Calculations with PBEsol, run in VASP, are used here to find the pressure that brings the elastic constant C44 of Na2O (antifluorite) to 25.67 GPa within 0.50 GPa. Not every setting is open to calculation. Runs can be carried out at 0, 2.5, 5 and 7.5 GPa only.

The first run, at 2.5 GPa, gives 30.05 GPa.

This lies above the target. A second run at 7.5 GPa is needed to find the direction, and it gives 35.24 GPa.

Going by a straight line through the last two runs, the target should be near −1.7 GPa. The nearest setting, 0 GPa, produces 25.73 GPa.

With that, the target of 25.67 GPa is met within the tolerance after three runs.